### Finding the biaxial strain in the (111) plane that gives Ba2ZrPbO6 (Fm-3m) a chosen density

The aim is to find the biaxial strain in the (111) plane at which Ba2ZrPbO6 (Fm-3m) has a density of 7.40 g/cm³, within 0.02 g/cm³. The runs were made with PBEsol in VASP 6.6.1. For this question the available settings are -2, -1, 0, +1 and +2 %. No other values can be computed.

The first run, at 0 %, gives 7.37 g/cm³. Here the value is too low, and stretching a crystal usually lowers its density. This points to -1 % as the next setting, which yields 7.46 g/cm³. The search ends without a match. The target, 7.40 g/cm³, lies between the results of the neighbouring settings -1 % and 0 %, and both miss it by more than the tolerance. The nearest is 0 % at 7.37 g/cm³, and linear interpolation places the target near -0.3 %.